Search over biaxial strain in the (100) plane for a target volume per atom of Si3GeO8 (C2/m)

For Si3GeO8 (C2/m), the biaxial strain in the (100) plane is sought at which the volume per atom equals 8.32 Å³ to within 0.01 Å³. The runs were made in VASP 6.6.1 with PBEsol. Runs are possible at -1, 0, +1 and +2 % and at no other settings.

A first run was made at 0 %, giving 8.24 Å³.

It is known that stretching a crystal usually gives it more volume. As the current value is too low, +1 % is chosen for the next run, and a value of 8.32 Å³ is obtained.

The value is accepted, since it falls within the tolerance of the target. The search ends after two runs.